The question is at which biaxial strain in the (0001) plane the density of Mg6ZnS7 (R-3m) reaches 2.98 g/cm³, within 0.01 g/cm³. Calculations with PBE in the unnamed plane-wave code answer it. Calculations are available only at -2.25, -1.5, -0.75 and 0 %, so the answer must be chosen from these settings.

Starting at -2.25 % gives 3.02 g/cm³. The value so far is too high. Since stretching a crystal usually lowers its density, the next run uses -0.75 %, which gives 2.95 g/cm³. A linear estimate from the last two results puts the target at about -1.39 %, so the run is made at -1.5 %, the closest setting available, and gives 2.98 g/cm³. This meets the target of 2.98 g/cm³ within the tolerance, and no further runs are needed.

All runs discussed so far are collected in the following table in chronological order.

| strain (%) | density (g/cm³) |
|---|---|
| -2.25 | 3.02 |
| -0.75 | 2.95 |
| -1.5 | 2.98 |